This page tracks a search for the biaxial strain in the (010) plane that brings the in-plane stress of HfAlGaMoO8 (Cm) to -4.135 GPa within 0.800 GPa, with each run done in VASP at the r2SCAN level. The settings open to us are -2.4, -1.2, +1.2 and +2.4 %, and no runs are possible in between.

At -2.4 %, the first calculation yields -9.289 GPa. Our current value is too low. Physics points the way here: more stretching needs more tensile stress. Following that, we moved to -1.2 % and obtained -4.362 GPa. With that, the result sits within the tolerance of the target, and the search closes after two runs.